At what share of S replaced by Se does the band gap of MoS2 (single layer) come to 1.604 eV, within a tolerance of 0.010 eV? This is settled by calculations at the PBE level in CP2K 2026.2. Calculations are, however, available only at 0, 25, 50, 75 and 100 %, so the answer must be drawn from these settings alone.

Starting at 50 %, one obtains 1.539 eV. The result lies below the target, but one run cannot indicate the direction to move. A second run at 25 % gives 1.556 eV. Since the previous step fell short, the setting is advanced to 0 %, where the result is 1.608 eV. This falls within the tolerance, and the search concludes after three runs. Interpolation indicates that exactly 1.604 eV lies at about 1.9 %.